Finding the strain along [001] under uniaxial stress that gives LiGaO2 (P4/mmm) a chosen maximum zone-centre phonon frequency without LO shift

The question is which strain along [001] under uniaxial stress brings the maximum zone-centre phonon frequency without LO shift of LiGaO2 (P4/mmm) to 641.0 cm⁻¹, within 5.0 cm⁻¹. Runs with SevenNet-l3i5+D3(BJ) in SevenNet are used to find it. The available runs cover the settings -1.6, -0.8, 0, +0.8 and +1.6 %. No other setting can be run.

The search begins at -0.8 %, which gives 665.7 cm⁻¹.

This value is too high. A single run does not show which way to go, so a second run is made at -1.6 %. It gives 693.0 cm⁻¹.

Following a straight line through the two latest results, the target should lie near -0.08 %. The run is made at 0 % and yields 639.7 cm⁻¹.

This result lies within the tolerance, so the search ends here.